# Which biaxial strain in the (001) plane gives AlGaInP3 (Imm2) the wanted minimum direct gap

The question here is which biaxial strain in the (001) plane brings the minimum direct gap of AlGaInP3 (Imm2) to 1.52 eV, within 0.01 eV. I ran PBE+D3(BJ) in CP2K to find it. The available runs cover -2, -1, 0, +1 and +2 % and nothing in between.

My first calculation is at 0 %. It gives 1.47 eV.

The result lies below the target. I do not yet know which way to go, so I try −2 %, which gives 1.56 eV.

The linear estimate from the last two points is −1.1 %. I take −1 % as the nearest available setting. It gives 1.52 eV.

That is close enough, so no further runs were needed.

For reference, here are all the runs from this entry, in the order they were made.

```json
[
  {"strain (%)": 0, "minimum direct gap (eV)": 1.47},
  {"strain (%)": -2, "minimum direct gap (eV)": 1.56},
  {"strain (%)": -1, "minimum direct gap (eV)": 1.52}
]
```